The aim is to find which of 11 crystals that contain aluminium has a band gap of 1.3 eV, within 0.1 eV. The band gap is calculated with PBE+D3 in GPAW 26.7.0, one candidate at a time. The crystal structures were relaxed beforehand with a different method, PBE.

For all candidates, the mean atomic mass is available in advance, as shown below.

```
candidate    structure  mean atomic mass (u)
AlInP6O18           P1                  23.7
Al7Sb2As2P3         P1                  48.2
AlGa2As2N         P3m1                  55.0
Al2BAsN4            Pm                  24.5
GaAlSb2          F-43m                  85.1
Al2Ga2InP5          Cm                  46.3
Al2InP2N         I-4m2                  40.8
AlGa2InSb4          Pm                  96.0
Li2Al3AgO6        C2/m                  24.9
Al2SbAs            R3m                  62.7
AlGa2N3         Cmc2_1                  34.7
```

In earlier results for crystals that contain aluminium, those with a higher mean atomic mass mostly had a smaller band gap. The search relies on this trend when choosing candidates.

1. The first calculation is made for Al2InP2N and yields 0.3 eV.
2. The result lies below the target, so the search turns to Al2BAsN4, whose mean atomic mass of 24.5 u is lower. Its calculated value is 1.3 eV.

Since this result is within the tolerance of the target value, the search among the candidates is complete.